The question is at which pressure the density of KLaZrNbO6 (F-43m) reaches 5.956 g/cm³, to within 0.010 g/cm³. Calculations with VASP at the PBEsol level are used to answer it. Calculations are, however, available only at 0, 2.5, 5 and 10 GPa, so the answer must be drawn from these settings alone.

At 0 GPa, the calculation yields 5.674 g/cm³. 2.5 GPa is the setting taken next. The reasoning is straightforward: the value is at present too low, and pressure raises the density. At 2.5 GPa the calculation gives 5.750 g/cm³. Drawing a straight line through the two most recent results, one expects the target at roughly 9.3 GPa. At 10 GPa, the nearest available setting, the value is 5.960 g/cm³. The target of 5.956 g/cm³ is thereby met to within the tolerance, and the search stops here.